### Searching over biaxial strain in the (0001) plane for a target density in GePb3C2 (P3m1)

The aim here is to find the biaxial strain in the (0001) plane that gives GePb3C2 (P3m1) a density of 8.16 g/cm³, within 0.02 g/cm³. I ran the calculations with PBE in CP2K. The settings are limited to -0.75, 0, +0.75 and +1.5 %, so any run has to use one of them.

The search began at +0.75 %, with a result of 8.13 g/cm³.

The value so far is too low. Since stretching a crystal usually lowers its density, I moved to -0.75 %, which gave 8.29 g/cm³.

The target is enclosed by the results at -0.75 % and +0.75 %, so the next run was at 0 %. That gave 8.21 g/cm³.

This search ended without a match. 0 % and +0.75 % are next to each other among the available settings, and their results enclose 8.16 g/cm³, yet both fall outside the tolerance. I record +0.75 % as the closest, with 8.13 g/cm³. Interpolating linearly between them puts the target at about +0.47 %.